Finding the pressure that gives Ga3InO6 (Cm) a chosen band gap

What pressure brings the band gap of Ga3InO6 (Cm) to 1.73 eV? We accept anything within 0.01 eV and find it with WC calculations in SIESTA 5.4.2. The settings we can run are 0, 2.5, 5 and 7.5 GPa, and those are the only ones available to us.

A first run at 0 GPa gives 1.63 eV.

Starting at the edge of the available settings gave a value below what we want. Nothing lies past that edge, so the search can only continue inward, with 2.5 GPa. That run gives 1.73 eV.

That is within the tolerance, and the search stops after two runs.